Among 9 crystals of four elements, find one with a bulk modulus of 29.84 GPa to within 5.00 GPa. Each candidate needs its own MACE-MPA-0+D3(BJ) calculation in MACE. The table shows the volume per atom for every candidate, taken from earlier calculations.

| candidate | structure | volume per atom (Å³) |
|---|---|---|
| InAgPt3O8 | R3m | 12.89 |
| Al2GaIn9Se12 | P31m | 28.86 |
| LaGaB2O6 | R3 | 11.78 |
| MgTaVO6 | Amm2 | 16.21 |
| Li2TaAsO6 | R-3 | 9.78 |
| Si2GeSnO8 | P2/m | 9.37 |
| ScGa2InO6 | Cm | 11.88 |
| Y2AlGa2N5 | R-3m | 11.08 |
| Al5InAs2P4 | P1 | 21.79 |

Earlier results for crystals of four elements show a pattern. Those with a larger volume per atom mostly have a lower bulk modulus. This guides our choice.

We begin with Y2AlGa2N5. It gives 197.17 GPa. The result is above the target. We move to Al2GaIn9Se12, with a larger volume per atom of 28.86 Å³. Its result is 31.01 GPa. This is the crystal we were looking for.